Among 13 crystals of three elements, the one with a minimum direct gap of 5.26 eV, within 0.20 eV, was sought. The minimum direct gap was calculated for one candidate at a time with HSE06+D3(BJ) in VASP 6.6.1. The geometries were taken from an earlier relaxation with PBEsol.

The mean atomic mass of each candidate is already known and is listed below.

| candidate | mean atomic mass (u) |
|---|---|
| Na3PSe4 (I-43m) | 52.0 |
| Cu5Ag3O4 (Cm) | 58.8 |
| Ga2InN3 (P-3m1) | 49.4 |
| Na3BrCl2 (P-6m2) | 36.6 |
| GaAl3As4 (R3m) | 56.3 |
| Mg3HgSe4 (Pm) | 73.7 |
| BAsO4 (I-4) | 25.0 |
| Cd4Te3Se (P3m1) | 113.9 |
| Zn3SeS2 (I-4m2) | 56.5 |
| Sn2Se3S (C2) | 84.4 |
| Mg2SiO4 (spinel) | 20.1 |
| Ga2SbAs (P-4m2) | 84.0 |
| Na3AsSe4 (I-43m) | 57.5 |

Among crystals of three elements, a higher mean atomic mass has been found in earlier results to go mostly with a smaller minimum direct gap, and the choice of candidates was guided accordingly.

A value of 1.44 eV was obtained for the first candidate, Cu5Ag3O4. This result is too low, so a candidate with a lower mean atomic mass was taken next: Mg2SiO4, with a mean atomic mass of 20.1 u. It gave 6.82 eV. A straight line through the last two results indicates a mean atomic mass near 31.3 u. Among those left, Na3BrCl2 (36.6 u) is nearest and gave 5.22 eV. The result matches the target of 5.26 eV, and the search among the crystals was ended.